Which of 15 crystals that contain cadmium has a longitudinal speed of sound of 4.459 km/s, within 0.100 km/s? To answer this, I calculated the longitudinal speed of sound of one candidate after another with PET-OMat-S in UPET 0.3.1. I used the already known mean atomic masses of the candidates, collected in the following table.

| candidate | structure | mean atomic mass (u) |
|---|---|---|
| ZnCd2Te2Se | Imm2 | 104.1 |
| Cd2HgSe2S | P3m1 | 102.6 |
| ZrCd2 | cubic Laves | 105.3 |
| MgCdCu2O4 | R3m | 41.0 |
| CdCu2SiS4 | Aem2 | 49.5 |
| MgCdHgSe3 | P3m1 | 95.7 |
| CaCd | CsCl type | 76.2 |
| Mg4CdSe3S2 | I-4m2 | 51.1 |
| Cd3CoO4 | Pm-3m | 57.5 |
| Ga4CdAu | Pmn2_1 | 98.0 |
| Al2CdSe4 | spinel | 68.9 |
| Cd6TeSe5 | P3m1 | 99.7 |
| ZnCdBi4 | F222 | 169.0 |
| Cd2HgSe2S | Imm2 | 102.6 |
| CdNi4Ge | P-6m2 | 70.0 |

In earlier results for crystals that contain cadmium, the ones whose mean atomic mass is higher mostly have a longitudinal speed of sound that is lower. This trend, which I apply only within crystals that contain cadmium, guided the choice.

The longitudinal speed of sound of ZrCd2, the first candidate, is 4.169 km/s. The value is below the target. Moving to a lower mean atomic mass, I calculated Ga4CdAu, whose mean atomic mass is 98.0 u, and found 2.680 km/s. Against the rule of thumb, Ga4CdAu moved the result away from the target. The mean atomic mass evidently does not determine the outcome alone, and the search continued. To raise the result, I turned to MgCdCu2O4, which has a lower mean atomic mass of 41.0 u. Its result is 5.247 km/s. A linear estimate from the last two points gives a mean atomic mass of about 58.5 u, so I chose Cd3CoO4, whose mean atomic mass of 57.5 u is the nearest among the remaining candidates. This gives 5.151 km/s. To bring the result down, I turned to CaCd, which has a higher mean atomic mass of 76.2 u. Its result is 3.367 km/s. Drawing a straight line through the two most recent results gives a mean atomic mass of roughly 64.8 u. I therefore calculated Al2CdSe4 (68.9 u), the nearest candidate left, and obtained 4.502 km/s. The calculation for Al2CdSe4 gives 4.502 km/s, which meets the target of 4.459 km/s.